The aim here is to find the biaxial strain in the (001) plane at which Ga2InSbN2 (Imm2) has a mean nearest-neighbour distance of 2.140 Å to within 0.002 Å. We address this with PBEsol in VASP 6.6.1. Runs are available at -2, -1, 0, +1 and +2 % and at no other settings.

Beginning at 0 %, we find 2.155 Å. The value so far is too high. Since stretching a crystal usually moves its atoms apart, the next run moved to -2 %, which gave 2.139 Å. This is within the tolerance of the target value, so the search ends here after two runs. If we interpolate between the calculated points, a value of exactly 2.140 Å corresponds to about -1.87 %.